The aim is the strain along [100] under uniaxial stress that brings the volume per atom of AlAgSe2 (I-42d) to 24.227 Å³, within 0.008 Å³. Calculations with r2SCAN+D4 in the unnamed plane-wave code answer this. The accessible settings are limited to -2, -1, 0, +1 and +2 %.

Starting at 0 %, the result is 24.311 Å³. Because stretching a crystal usually gives it more volume, a value that is too high calls for -1 %. This gives 24.271 Å³. From a straight line through the last two results, the target lies at about -2.1 %. We run at -2 %, the nearest setting available, and obtain 24.229 Å³. This is within tolerance of the target, and the search ends.